# MgZnO2 (P4/mmm): finding the right biaxial strain in the (100) plane for a target band gap

This search looks for the biaxial strain in the (100) plane that brings the band gap of MgZnO2 (P4/mmm) to 3.119 eV (tolerance 0.006 eV). Calculations use G0W0@PBE in VASP. The structures used here were relaxed with PBE first. The available settings are limited to -2.25, -1.5, -0.75 and 0 %, and the answer must be sought among these.

Run 1 at 0 % gives 3.071 eV. First run was at the edge of the available settings, and the value fell short. That leaves only settings on one side to try. Running -0.75 % next: 3.120 eV.

This falls within the tolerance of the target, and the search ends after two runs. Between the runs, interpolation gives about -0.735 % for exactly 3.119 eV.